At which strain along [001] under uniaxial stress does the Fermi velocity of TiN (rock salt) reach 7.132 ×10⁵ m/s, within 0.020 ×10⁵ m/s? We answer this with PBEsol calculations in Quantum ESPRESSO. Keep in mind that runs can be done at 0, +1.2, +2.4 and +3.6 % and nowhere in between.

Start with +3.6 %: the result is 7.096 ×10⁵ m/s.

The first result, taken at an end of the range, was too low. That leaves settings on one side only, so we go on with +2.4 %, which yields 7.188 ×10⁵ m/s. The target 7.132 ×10⁵ m/s falls between the results of the neighbouring settings +2.4 % and +3.6 %. Both are outside the tolerance, so no setting succeeds. The nearest is +3.6 % with 7.096 ×10⁵ m/s, and a line through both results crosses the target at roughly +3.1 %.